Target: a maximum zone-centre phonon frequency without LO shift of 302 cm⁻¹ for KNbSe2 (P6_3/mmc), within 1 cm⁻¹. Setting varied: biaxial strain in the (0001) plane. Each run is calculated with PBE in GPAW. Runs are available only at the following settings: -3, -2, -1 and 0 %.

The search starts at 0 %, where the result is 298 cm⁻¹.
With the first run at an end of the range and its value too low, only one direction is left to explore. The workflow continues with −1 %: 302 cm⁻¹.
This value is close enough to the target, and the search stops here.